This work finds, by PBEsol calculations with VASP 6.6.1, the strain along [111] under uniaxial stress for which the transverse strain of NaCl (rock salt) equals 0.937 % to within 0.090 %. We considered exclusively the values -3, -1.5, +1.5 and +3 %.

We start at +3 % and obtain −0.865 %. Because a crystal that is stretched in one direction usually shrinks across it, a result that is too low points to −1.5 % as the next setting. This run gives 0.460 %. The linear estimate from the last two runs is about −3.1 %. At −3 %, nearest to it, the result is 0.953 %. Since this matches the target of 0.937 % within the tolerance, no further runs are needed.

The complete sequence of calculations is summarized in the following table, in order of execution.

\begin{tabular}{lr}
\hline
strain (\%) & transverse strain (\%) \\
\hline
3 & -0.865 \\
-1.5 & 0.460 \\
-3 & 0.953 \\
\hline
\end{tabular}